## Search among lead-doped crystals for a target substitution energy

Which of 10 lead-doped crystals has a substitution energy of 7.54 eV, within 0.20 eV? Candidates are calculated one at a time with PBE in VASP 6.6.1.

The table below gives the distance to the site's neighbours of each candidate. All values come from earlier calculations.

```
candidate  crystal structure                      defect  mean distance to neighbours (Å)
AlInSbP                 P3m1  Pb-doped, cell of 36 atoms                             2.85
Hf3Sb               P6_3/mmc  Pb-doped, cell of 24 atoms                             3.16
ZrHfCN                P4/mmm  Pb-doped, cell of 32 atoms                             2.49
AlNi               CsCl type  Pb-doped, cell of 32 atoms                             2.64
AlGa2InO6                 R3  Pb-doped, cell of 40 atoms                             2.34
AlGaO3                   R32  Pb-doped, cell of 40 atoms                             2.29
YSc2In2N5               R-3m  Pb-doped, cell of 30 atoms                             2.47
YAl4GaN6                  Cm  Pb-doped, cell of 24 atoms                             2.32
InAgO2              P6_3/mmc  Pb-doped, cell of 32 atoms                             2.29
AlIn2Sb3                P3m1  Pb-doped, cell of 24 atoms                             3.01
```

For lead-doped crystals, earlier results link the distance to the site's neighbours to the substitution energy. Those with a larger distance to the site's neighbours mostly have a lower substitution energy. The search makes use of this trend.

The first calculation, for Pb-doped AlGa2InO6, gives 2.56 eV. Too low a result calls for a smaller distance to the site's neighbours. The candidate Pb-doped AlGaO3, at 2.29 Å, gives 7.53 eV. This crystal is the one that was sought. Its value matches the target of 7.54 eV within the tolerance.